The question was at which biaxial strain in the (0001) plane the mean nearest-neighbour distance of GaInO3 (R32) reached 2.0601 Å, within 0.0007 Å. We answered it with PET-OMat-S calculations in UPET 0.3.1. The answer had to come from runs at -1, -0.5, 0, +0.5 and +1 %. Those were the only settings allowed.

First we tried 0 %. That gave 2.0577 Å. We had a value that was too low. The physics was clear: stretching a crystal usually moves its atoms apart. So +0.5 % came next. Its result was 2.0614 Å. The search ended without a match. 0 % and +0.5 % sat next to each other, and the target of 2.0601 Å lay between their results. Both missed the tolerance. +0.5 % was closer and gave 2.0614 Å. Straight-line interpolation placed the target near +0.32 %.